The question is at what pressure the density of Ti2NbMo3N6 (P3m1) equals 7.72 g/cm³, give or take 0.01 g/cm³. Each run is a PBE calculation in the unnamed code. Calculations can be done at 0, 2.5, 5 and 7.5 GPa and at no other setting.

At 2.5 GPa, the result is 7.78 g/cm³.

We are too high at the moment. Since pressure raises the density, 0 GPa is the sensible next step. It comes out at 7.72 g/cm³. Good enough. The search is finished.